Target: a mean nearest-neighbour distance of 1.9165 Å for MoSiC2 (P3m1), within 0.0020 Å. Setting: pressure. Method: PBEsol in the unnamed plane-wave code. Calculations are available only at 0, 4, 8, 12 and 16 GPa.

A first run at 0 GPa yields 1.9263 Å. The value so far is too high. Since pressure usually brings the atoms closer together, the next run uses 8 GPa. It gives 1.9052 Å. Drawing a straight line through the last two results points to about 3.7 GPa. At the nearest setting, 4 GPa, the result is 1.9154 Å. This value is close enough to 1.9165 Å. The search is complete after three runs.

A full list of the runs, in order, is given below.

```
pressure (GPa)	mean nearest-neighbour distance (Å)
0	1.9263
8	1.9052
4	1.9154
```